The aim here is to find the pressure at which Mg2TiSiO6 (R3) has a volume per atom of 9.43 Å³, within 0.02 Å³. The calculations use PBE in VASP 6.6.1. The available runs cover 0, 3, 6 and 9 GPa, and nothing in between or beyond.

The search begins at 0 GPa, with a result of 9.74 Å³.

So far the result is too high. We know that pressure lowers the volume per atom, so the search moves to 6 GPa. That run gives 9.43 Å³.

It is within the tolerance, so the search is done after two runs.